The question is which biaxial strain in the (0001) plane gives YOs2 (P6_3/mmc) a mean nearest-neighbour distance of 2.742 Å, allowing 0.004 Å. It is settled by r2SCAN calculations in VASP 6.6.1. Of all possible settings, only -4.5, -3, -1.5 and 0 % are covered by calculations.

The first run, at 0 %, gives 2.768 Å. The value so far is too high. Since stretching a crystal usually moves its atoms apart, the next setting is −1.5 %, on the side this points to. It gives 2.742 Å. The search is complete after two runs, since the result lies within the tolerance.